MgZn2O3 (P3m1): finding the biaxial strain in the (10-10) plane that gives a chosen mean nearest-neighbour distance

We seek the biaxial strain in the (10-10) plane at which the mean nearest-neighbour distance of MgZn2O3 (P3m1) comes to 1.974 Å, within 0.001 Å. Each run is a calculation with MACE-MPA-0+D3(BJ) in MACE 0.3.16. Runs are possible at -4.5, -3, -1.5 and 0 % and at no other setting.

We begin at 0 %. The result is 1.982 Å. At this stage the value is too high. Because stretching a crystal usually moves its atoms apart, the search moves to −1.5 %. The result is 1.973 Å. With this result the target is met within the tolerance. In total the search took two runs.